# Setting the pressure to match a wanted density for Li2HfF6 (P-31m)

This search looks for the pressure that brings the density of Li2HfF6 (P-31m) to 5.53 g/cm³ within 0.04 g/cm³, using UPET with PET-OMAD-S. Calculations are possible at 0, 3, 6 and 9 GPa, and at no other settings.

The first run, at 6 GPa, gives 5.61 g/cm³. We know that pressure raises the density. With the current value too high, the workflow steps to 3 GPa and obtains 5.41 g/cm³. Neither 3 GPa nor 6 GPa gives a result within the tolerance, although the target 5.53 g/cm³ lies between them and no setting sits in between. We report 6 GPa as the closest, with 5.61 g/cm³. Drawing a straight line between the two results suggests the target would be reached near 4.8 GPa.